A search of crystals that contain lead for a specified band gap

Which of 11 crystals that contain lead has a band gap of 0.62 eV, within 0.10 eV? We calculated the band gap with RPBE in GPAW 26.7.0, one candidate at a time. These calculations were performed on structures relaxed earlier with PBEsol.

The mean atomic mass of each candidate is already known and is listed below.

| candidate | structure | mean atomic mass (u) |
|---|---|---|
| Sr2TiPbO6 | I4/m | 52.63 |
| ZrTiPb2O6 | P4mm | 64.95 |
| PbZrO3 | P4mm | 69.28 |
| Ba2PbAs2O8 | P1 | 58.44 |
| PbBi | rock salt | 208.09 |
| BaZr2PbO6 | Pmm2 | 62.30 |
| Ba3LaPb2 | Immm | 160.88 |
| Sn2PbTe2Se | P3m1 | 129.80 |
| SnPbO3 | P4mm | 74.78 |
| ZrTiPb2O6 | R3m | 64.95 |
| ZrTiPb2O6 | Fm-3m | 64.95 |

For crystals that contain lead, earlier results indicate that the band gap is mostly smaller where the mean atomic mass is higher. The search made use of this relation. We began with Ba3LaPb2, for which the band gap is 0.00 eV. To raise the result, we selected a crystal with a lower mean atomic mass: Sn2PbTe2Se, at 129.80 u. Its calculation yields 0.18 eV. Fitting a straight line to the last two points, the target corresponds to a mean atomic mass near 53.83 u. Sr2TiPbO6, at 52.63 u, is the nearest candidate left and yields 1.84 eV. To lower the result, we selected a crystal with a higher mean atomic mass: SnPbO3, at 74.78 u. Its calculation yields 1.41 eV. The search concluded without a match. On the basis of the results obtained and the rule that guided the selection, the desired crystal should have a mean atomic mass between 74.78 u and 129.80 u, but none of the untried candidates falls within this interval. The closest result was that of Sn2PbTe2Se, at 0.18 eV.